The aim was to find the biaxial strain in the (001) plane at which the electronic permittivity of RbAuSe (Cmcm) reached 4.72, within 0.01. This was done with PBEsol calculations in VASP. Runs could be performed only at 0, +1.5, +3 and +4.5 %.

A first run was made at 0 % and gave 4.87. At the outermost setting the value was too high. This left the settings on one side only, and of these +1.5 % was taken next. It gave 4.80. A straight line through the last two runs reached the target at about +3.2 %. The nearest available setting was +3 %, which gave 4.72. The result lay within the tolerance of the target, so the search for 4.72 was complete after three runs.

Each run described above appears in the table below, ordered by when it was made.

```
strain (%)  electronic relative permittivity
0                                       4.87
1.5                                     4.80
3                                       4.72
```